Dependence of the uniaxial stress of TiHgO3 (R-3c) on strain along [1-100] under uniaxial stress

We sought the strain along [1-100] under uniaxial stress at which the uniaxial stress of TiHgO3 (R-3c) reaches 4.24 GPa, within 0.40 GPa, using PBEsol calculations in VASP. Only the settings -2, -1, +1 and +2 % can be computed.

A first calculation at +1 % yielded 2.22 GPa. So far the result is too low. It is known that more stretching needs more tensile stress. The search therefore moves to +2 %. There the value is 4.35 GPa. This lies within the tolerance of the target value. No further runs are needed.